The question is which of 10 single layers reaches an ionisation energy of 7.0 eV, give or take 0.1 eV. Each candidate gets its own PBE+D4 calculation in CP2K 2026.2. The structures themselves were relaxed beforehand with PBE+D3(BJ). From earlier calculations we already know the band gap for every candidate. The table lists them.

| candidate | band gap (eV) |
|---|---|
| MgZnBr4 | 3.510 |
| Bi2Te3 | 0.976 |
| AlCl3 | 5.474 |
| CuCl2 | 1.044 |
| As4Se3S3 | 0.863 |
| Tl2O | 0.889 |
| Sb2TeSe2 | 0.830 |
| CdSbSe3 | 0.911 |
| In2Cd2O5 | 0.916 |
| GaSe | 2.003 |

For single layers, a larger band gap has mostly gone with a higher ionisation energy in earlier results, so that's a useful guide here.

First up is As4Se3S3: 5.3 eV.

Too low. Next is MgZnBr4, whose band gap is larger at 3.510 eV, and it gives 7.1 eV.

So the search stops here: this crystal is the one, found after two runs.